Goal: an elastic constant C44 of 37.5 GPa, with a tolerance of 1.0 GPa. Candidates: 8 crystals of space group R3m that contain sulfur. Method: rev-vdW-DF2 in CP2K 2026.2, one crystal per run.

Below, the formation energy of each candidate, taken from earlier calculations.

```
candidate  formation energy (eV/atom)
Sb2Te2S                       -0.1893
LiCSN                         -0.4184
WSeS                          -0.7658
GeSnS2                        -0.4644
ZnCd3Se3S                     -0.6499
HfSeS                         -1.4081
Ge4Se3S                       -0.3458
Ge4SeS3                       -0.4039
```

Earlier results for crystals of space group R3m that contain sulfur show that a higher formation energy mostly goes with a higher elastic constant C44. This guides the choice.

To begin, ZnCd3Se3S was calculated. It gives 14.0 GPa. Too low. A crystal with a higher formation energy comes next: Sb2Te2S, at -0.1893 eV/atom. It gives 38.5 GPa. That matches 37.5 GPa within the tolerance, so this is the crystal.